### Screening films that contain aluminium for a chosen band gap

Task: among 10 films that contain aluminium, find one whose band gap is 2.9 eV, within 0.1 eV. Candidates are computed one after another. We use r2SCAN in VASP.

The table gives the mean nearest-neighbour distance for each candidate. These values come from earlier calculations.

```
candidate       crystal structure    film  mean nearest-neighbour distance (Å)
Al4GeO8(001)                 C2/m  22.7 Å                                 1.79
AlIn2P3(010)                   Cc  10.5 Å                                 2.41
TiAl(100)                  P4/nmm   8.4 Å                                 2.69
Al3NiCuPt(110)               P4mm   4.2 Å                                 2.48
NbAlN2(11-20)                R-3m   8.7 Å                                 1.99
Al2GaAs2P(010)               Imm2  11.9 Å                                 2.39
NbAlRu2(110)              Heusler   6.5 Å                                 2.60
Al4PN3(11-20)                P3m1   6.5 Å                                 1.88
AlCuS2(110)                 I-42d   3.7 Å                                 2.20
Al4As3P(010)                   Cm   9.9 Å                                 2.39
```

For films that contain aluminium, mean nearest-neighbour distances and band gaps mostly move in opposite directions in earlier results. So a larger mean nearest-neighbour distance points to a smaller band gap. The choice follows this rule.

The first calculation is for TiAl(100). It yields 0.0 eV. The value is too low. We choose NbAlN2(11-20), whose mean nearest-neighbour distance is smaller, at 1.99 Å. It returns 0.0 eV. Too low. The next candidate needs a smaller mean nearest-neighbour distance. We take Al4GeO8(001), at 1.79 Å. The result is 2.8 eV. This matches the target of 2.9 eV. The crystal sought is found after three runs.